Search over strain along [11-20] under uniaxial stress for Ga2In2Sb3P (R3m). Target volume per atom: 29.33 Å³ ± 0.03 Å³. Method PET-OMAD-S, program UPET. Only 0, +1.5, +3 and +4.5 % are open for calculation.

Run 1: 0 %, result 29.12 Å³. As stretching a crystal usually gives it more volume, a value that is too low calls for a step toward +3 %. That run gives 29.48 Å³. The last two runs put the target at about +1.7 % on a straight line. The closest setting, +1.5 %, gives 29.31 Å³. The target is met within tolerance after three runs. No further runs.

Runs so far, in the order they were carried out:

| strain (%) | volume per atom (Å³) |
|---|---|
| 0 | 29.12 |
| 3 | 29.48 |
| 1.5 | 29.31 |